**Screening of crystals of four elements for a target elastic constant C33**

Calculations with MACE-MPA-0 in MACE 0.3.16 are used to find, among 12 crystals of four elements, a crystal whose elastic constant C33 equals 435.47 GPa to within 20.00 GPa. Only one candidate is calculated at a time.

The following table lists the volume per atom of the candidates as determined in earlier calculations.

| candidate | volume per atom (Å³) |
|---|---|
| YSc2Al2N5 (R-3m) | 10.9 |
| LaNiBP (P4/nmm) | 16.7 |
| Zr2HfCN2 (I4/mmm) | 12.3 |
| Ta3Nb2VN6 (P3) | 11.1 |
| YbLaAl2O6 (P-3m1) | 12.9 |
| Sr2CrMoO8 (I-4m2) | 16.9 |
| Ba3ZnP2Te (P4/mmm) | 37.0 |
| MgGeSbN (P3m1) | 21.2 |
| MgCd2CoO4 (P3m1) | 14.5 |
| Mn2CdFe4Sn (R-3m) | 13.9 |
| YMn6Si4Ge2 (P6/mmm) | 13.8 |
| LiCrAsI (P3m1) | 22.4 |

For crystals of four elements, a larger volume per atom has been found in earlier results to go mostly with a lower elastic constant C33, and the selection was guided accordingly.

Starting with YbLaAl2O6, a value of 268.45 GPa is obtained.

As the value falls short of the target, a candidate with a smaller volume per atom is chosen, namely YSc2Al2N5 (10.9 Å³), which yields 446.35 GPa.

This crystal is thus the one sought, and no further candidates were calculated. In total, two runs were made.